## Finding the share of P replaced by N that gives GaP (zinc blende) the wanted lattice parameter a

The question addressed here is at which share of P replaced by N the lattice parameter a of GaP (zinc blende) reaches 4.48 Å, within 0.05 Å, and calculations with Quantum ESPRESSO at the PBEsol level are used to answer it. Calculations are available only at 0, 25, 50, 75 and 100 %, so the answer has to be drawn from these settings.

The first run, at 25 %, gives 5.20 Å. This value is too high, and since a single run cannot show which direction to take, a second run is made at 50 %, giving 4.97 Å. Moving in the right direction without yet reaching the target, the search proceeds to 75 %, where the result is 4.74 Å. The last step did not go far enough, so the search advances to 100 %, obtaining 4.50 Å. As this result falls within the tolerance around the target of 4.48 Å, the search stopped at this point.

The following table gathers all of the runs just described, kept in their original sequence.

| share replaced (%) | a (Å) |
|---|---|
| 25 | 5.20 |
| 50 | 4.97 |
| 75 | 4.74 |
| 100 | 4.50 |